# Searching crystals that contain niobium for a wanted formation energy

Which of 14 crystals that contain niobium has a formation energy of -2.57 eV/atom, within 0.07 eV/atom? We calculate the formation energy for one candidate at a time with MS2 in GPAW 26.7.0.

From earlier calculations, the mean nearest-neighbour distance of each candidate is already known, and the table below lists these values.

```
candidate     structure  mean nearest-neighbour distance (Å)
KNbSe3              R3m                                2.633
NbN           rock salt                                2.195
NbFeSb     half-Heusler                                2.551
NbS             WC type                                2.519
NbMo          CsCl type                                2.777
KNbS3               R3m                                2.504
NbC           rock salt                                2.232
NbGe2            I4/mmm                                2.753
Nb2SiS         P6_3/mmc                                2.534
NbSF2            P4/mmm                                2.111
NbCo2Ir          P4/mmm                                2.617
NbGe2            P6_222                                2.658
Nb2CS          P6_3/mmc                                2.302
KNbO3               R3m                                2.060
```

For crystals that contain niobium, earlier results suggest that the formation energy is mostly higher where the mean nearest-neighbour distance is larger. We let this guide the search.

The first candidate is Nb2CS, and its formation energy comes out as -0.89 eV/atom. Too high, so we move to a smaller mean nearest-neighbour distance and try KNbO3 (2.060 Å). Its result is -2.60 eV/atom. The value agrees with the target within the tolerance, and the search is complete after two runs.